Finding the biaxial strain in the (001) plane that gives FeNiN (P4/mmm) a target maximum atomic spin moment

I want the biaxial strain in the (001) plane at which the maximum atomic spin moment of FeNiN (P4/mmm) reaches 2.447 μB, within 0.005 μB. I calculate it with PBE in SIESTA. I can only run the calculation at 0, +0.5, +1 and +1.5 %.

Starting point +0.5 %. Result: 2.385 μB. That is below the target. I cannot yet tell the direction, so I run +1.5 % as well. Result: 2.448 μB.

That is within the tolerance, so I stop here. Between the runs, the exact target of 2.447 μB would lie at about +1.484 %.